For Ni3PtSi3Ge (Pm), the question is which strain along [100] under uniaxial stress yields a mean nearest-neighbour distance of 2.3085 Å, within 0.0007 Å. The answer is sought through LDA calculations performed with VASP. The runs were restricted to -3, -1.5, 0, +1.5 and +3 %, and no other settings can be evaluated.

At -3 %, the initial calculation yields 2.2982 Å.

At this stage the result is too low. It is known that stretching a crystal usually moves its atoms apart. The search therefore moves to -1.5 %, where the value is 2.3016 Å.

From the last two runs, a linear estimate puts the target at approximately +1.5 %. The nearest setting that can be used is +1.5 %, which gives 2.3085 Å.

The target is thereby reached within the tolerance, which ends the search after a total of three runs.